The task: among 10 crystals of space group I-4m2, find one with a minimum direct gap of 1.32 eV, give or take 0.09 eV. Each candidate is calculated separately with rSCAN, using VASP.

From earlier calculations we already know the volume per atom of every candidate:

| candidate | volume per atom (Å³) |
|---|---|
| HfTiO4 | 12.6 |
| AlGa2Sb3 | 29.1 |
| AlGa2P3 | 20.3 |
| AlGa2N3 | 11.0 |
| Sc2AlInN4 | 11.0 |
| AlIn2Sb3 | 33.2 |
| Sc2InBN4 | 11.0 |
| ZnCd4Se5 | 27.5 |
| AlGa2As3 | 22.9 |
| Al3Sb2As | 27.2 |

For crystals of space group I-4m2, earlier results show the volume per atom and the minimum direct gap mostly moving in opposite directions, so a larger volume per atom suggests a smaller minimum direct gap. That guides our choice. As a first try we take ZnCd4Se5. The calculated minimum direct gap is 1.07 eV. Being below the target, the result points to a smaller volume per atom. For AlGa2As3 (volume per atom 22.9 Å³), the calculation gave 1.32 eV. This crystal fits the target, and the search is done.